The task is to find the biaxial strain in the (001) plane at which ZnSe (zinc blende) has an in-plane stress of 0.783 GPa, within 0.200 GPa, using PBEsol in VASP 6.6.1. Calculations are available only at -2, -1, +1 and +2 %.

A first run at -2 % yields -1.683 GPa.

The value so far is too low. Since more stretching needs more tensile stress, the next setting is +1 %, which gives 0.763 GPa. The search therefore ends, since the result is within the tolerance.